We look for the biaxial strain in the plane normal to [001] that brings the minimum direct gap of MgS (rock salt) to 4.79 eV, to within 0.04 eV, with r2SCAN calculations run in the unnamed code. Runs can be done only at -4.72, -4.53, -2.2, 0 and +3.66 %.

We start at 0 % and obtain 4.64 eV.

Too low. With a single point the direction is unknown, so we try -2.2 %, which gives 4.81 eV. That meets the target 4.79 eV within the tolerance. Search complete after two runs.